Our goal here: a volume per atom of 16.105 Å³ for ScIrSi3 (I4mm), within 0.010 Å³, by choosing the right strain along [110] under uniaxial stress. All runs are done with PBEsol in GPAW 26.7.0. Runs can only be done at the following settings: 0, +1.5, +3 and +4.5 %.

Our starting point is +1.5 %, with a result of 16.174 Å³. The result so far is too high. Since stretching a crystal usually gives it more volume, the next run uses 0 %, which gives 16.101 Å³.

This is within the tolerance of the target, so the search stops here. Between the runs, an interpolation puts exactly 16.105 Å³ at roughly +0.08 %.